Among 10 crystals of space group F-43m, one with a band gap of 1.60 eV within 0.20 eV is sought. Candidates are calculated one after the other with r2SCAN using VASP. Values of the mean nearest-neighbour distance, obtained in earlier calculations, are available for all candidates and are given below.

```
candidate,mean nearest-neighbour distance (Å)
BaMgHfTiO6,2.143
KBaHfNbO6,2.188
VMnGaNi,2.485
SrZrVPbO6,2.121
MgIn4CdS8,2.541
Fe2CoSi,2.410
TlClO4,1.736
CsRbPtI6,3.000
MgAl4CdO8,1.938
MgSc4ZnO8,2.051
```

In selecting candidates, use is made of the observation, based on earlier results for crystals of space group F-43m, that a larger mean nearest-neighbour distance is mostly associated with a smaller band gap. The first candidate is MgAl4CdO8, with a band gap of 4.33 eV. This value is too high, so a crystal with a larger mean nearest-neighbour distance is considered next: VMnGaNi, whose mean nearest-neighbour distance is 2.485 Å. It gives 0.00 eV. The straight line defined by the last two results reaches the target at a mean nearest-neighbour distance of approximately 2.283 Å. The next calculation is therefore made for KBaHfNbO6, whose mean nearest-neighbour distance of 2.188 Å is closest, and gives 2.88 eV. Drawing a straight line through the two most recent results, the target corresponds to a mean nearest-neighbour distance of roughly 2.320 Å. Among the candidates left, Fe2CoSi, with 2.410 Å, lies closest, and its calculation gives 0.00 eV. None of the untried candidates has a mean nearest-neighbour distance between 2.188 Å and 2.410 Å, which is the range that the results and the guiding rule indicate for the wanted crystal. The search is therefore closed without a result. The nearest value obtained was 2.88 eV, for KBaHfNbO6.